Finding the biaxial strain in the (001) plane at which MgZn3O4 (Cm) reaches a target volume per atom

The question here is at which biaxial strain in the (001) plane the volume per atom of MgZn3O4 (Cm) reaches 12.494 Å³, within 0.020 Å³. Calculations with PBE in VASP are used to answer it. Within this work, runs are possible at 0, +1.5, +3 and +4.5 % and at no other settings.

Starting at 0 %, the calculation gives 12.341 Å³. It is known that stretching a crystal usually gives it more volume. With the present value too low, the next run therefore uses +1.5 %, which yields 12.505 Å³. The search is complete after two runs, since +1.5 % gives 12.505 Å³, which meets the target. By interpolation between the runs, the exact value of 12.494 Å³ corresponds to about +1.40 %.